At which thickness of a film with (100) faces does LaClO (P4/nmm) have an electron affinity of 1.650 eV, to within 0.004 eV? We address this with PBE calculations in the unnamed code. Calculations could be carried out at 4.1, 6.2, 8.3 and 10.3 Å and at no other settings.

A first calculation at 4.1 Å returns 2.294 eV.

Since the first setting lies at one end of the range, a result that is too high leaves only one side open. The search moves to 8.3 Å. This run gives 1.652 eV.

The result falls within the tolerance. In total, the search took two runs.